Matching a given substitution energy among cadmium-doped crystals

This section searches 10 cadmium-doped crystals for one whose substitution energy is 0.92 eV, within 0.06 eV. Each candidate is calculated separately with PET-OMAD-S in UPET 0.3.1. The distance to the site's neighbours of each candidate, known from earlier calculations, is listed in the following table.

```
candidate	crystal structure	defect	mean distance to neighbours (Å)
GeSb2Te4	R-3m	Cd-doped, cell of 28 atoms	3.0013
Al2GaIn2Sb5	Imm2	Cd-doped, cell of 30 atoms	2.7671
GaAlP2	P-4m2	Cd-doped, cell of 32 atoms	2.4953
Al3Cu2Ir	Cmmm	Cd-doped, cell of 24 atoms	2.8111
NaLuS2	R-3m	Cd-doped, cell of 28 atoms	2.7514
GaAs	zinc blende	Cd-doped, cell of 32 atoms	2.5771
LuInAu2	Heusler	Cd-doped, cell of 32 atoms	2.9436
AlGa2Sb2As	P3m1	Cd-doped, cell of 24 atoms	2.6941
CaRh2	cubic Laves	Cd-doped, cell of 24 atoms	3.0721
In	fcc	Cd-doped, cell of 27 atoms	3.2788
```

For cadmium-doped crystals, a larger distance to the site's neighbours has in earlier results usually been accompanied by a lower substitution energy. The next candidate was selected accordingly. The search begins with Cd-doped LuInAu2, which gives 0.15 eV. The value falls short of the target. The next candidate therefore has a smaller distance to the site's neighbours: Cd-doped AlGa2Sb2As, at 2.6941 Å, which gives 0.83 eV. A straight line through the last two results puts the target at a distance to the site's neighbours of about 2.6611 Å. Of the remaining candidates, Cd-doped GaAs comes nearest, with 2.5771 Å, and gives 0.91 eV. As the result lies within the tolerance, the search ended with this crystal.